### Finding the biaxial strain in the (0001) plane that gives CdHgSeS (P3m1) the wanted density

This part concerns CdHgSeS (P3m1). Using PBEsol calculations in GPAW 26.7.0, I search for the biaxial strain in the (0001) plane at which its density is 6.63 g/cm³, give or take 0.01 g/cm³. Runs are possible only at -2.4, -1.6, -0.8 and 0 %, so the answer has to come from these settings.

My first calculation was at −1.6 %. The result is 6.69 g/cm³.

The value so far was too high. Since stretching a crystal usually lowers its density, I moved to −0.8 %, on the side this points to, and obtained 6.63 g/cm³. This is within the tolerance, so I stopped the search after two runs.